Using the unnamed code with PBE, I determine at which biaxial strain in the (001) plane the volume per atom of ZrTiV2Co4Si4 (Pm) is 13.325 Å³, to within 0.030 Å³. The protocol allows runs at -2, -1, 0, +1 and +2 % and at no other settings.

The first run, at -1 %, gives 12.835 Å³. The last run left the value too low. Given that stretching a crystal usually gives it more volume, the next setting should be +1 %. With it I get 13.151 Å³. From a straight line through the last two results, I expect the target near +2.1 %. At +2 %, the nearest setting I can use, the result is 13.312 Å³. The result lies within the tolerance. I end the search after three runs.

Below, the runs described in this protocol are given in the order in which I made them.

```
strain (%)  volume per atom (Å³)
-1                        12.835
1                         13.151
2                         13.312
```